Among 11 crystals of space group C2/m, which one reaches a density of 3.830 g/cm³ within 0.300 g/cm³? The density is calculated for a single candidate at a time, using PBE in VASP.

The mean atomic mass needs no new calculation. The values for all candidates are these:

```
candidate,mean atomic mass (u)
MgW,104.07
NbW2S4,84.12
Hf3C2,111.90
BeTeS4,44.14
TiAsS3,43.79
Zr4Si3,64.16
Mg5Se2,39.92
SrO,51.81
Sc2GeTe4,96.13
CaSb4,105.42
Ti2C5,22.26
```

For crystals of space group C2/m, earlier results suggest that the density is mostly higher where the mean atomic mass is higher. We let this guide the search.

Our first choice is Sc2GeTe4. Its density is 5.270 g/cm³.

That is too high, so next comes a crystal with a lower mean atomic mass: NbW2S4, whose mean atomic mass is 84.12 u. It gives 8.364 g/cm³.

The rule of thumb fails for NbW2S4, whose result lies further from the target. So the mean atomic mass is not all that counts. We continue. To bring the result down, we choose Mg5Se2, whose mean atomic mass is lower at 39.92 u. The calculation gives 2.745 g/cm³.

Drawing a straight line through the last two points, we expect the target at a mean atomic mass of roughly 48.45 u. SrO, with 51.81 u, is nearest among those left. Its result is 4.908 g/cm³.

A straight line through the last two results puts the target at a mean atomic mass of about 45.88 u. Of the candidates left, BeTeS4 comes nearest (44.14 u), and it gives 3.640 g/cm³.

Its value matches the target of 3.830 g/cm³ within the tolerance, so this is the crystal the search was meant to find.